Goal: find which of 12 crystals that contain manganese has a density of states near the Fermi level of 0.855 states/eV per atom, within 0.040 states/eV per atom. The density of states near the Fermi level is calculated for one candidate at a time with BLYP in VASP. Before these runs, all structures were relaxed using PBEsol. The table gives the mean atomic mass of each candidate, known in advance.

```
candidate,mean atomic mass (u)
MnFeNi5Pt (Pmm2),74.9
MnFeNi5Ru (Pmm2),63.2
Mn3Sn (P6_3/mmc),70.9
LaMn2Si2 (I4/mmm),61.0
MnFeNi5Pd (Pmm2),63.8
MnFeCo5Pt (Pmmm),75.1
MnFeCoPt (Pmmm),91.2
LaMnSi2 (Cmcm),62.5
Mn2PdPt (Pmmm),102.8
MnFeNi5Ir (Pmm2),74.6
MnZn (CsCl type),60.2
MnFeCoNi5 (Pmm2),57.9
```

In crystals that contain manganese, mean atomic mass is a useful guide, since earlier results mostly pair a higher mean atomic mass with a higher density of states near the Fermi level. A first calculation for MnZn gives 0.559 states/eV per atom. That is below the target, so the next candidate should have a higher mean atomic mass: Mn3Sn, whose mean atomic mass is 70.9 u. It gives 1.012 states/eV per atom. A straight line through the last two results puts the target at a mean atomic mass of about 67.2 u. Of those left, MnFeNi5Pd comes nearest (63.8 u) and gives 0.748 states/eV per atom. Ending the search here. From the results so far and the guiding rule, the wanted crystal should have its mean atomic mass between 63.8 u and 70.9 u. No candidate left untried falls between these values. Closest so far: MnFeNi5Pd at 0.748 states/eV per atom.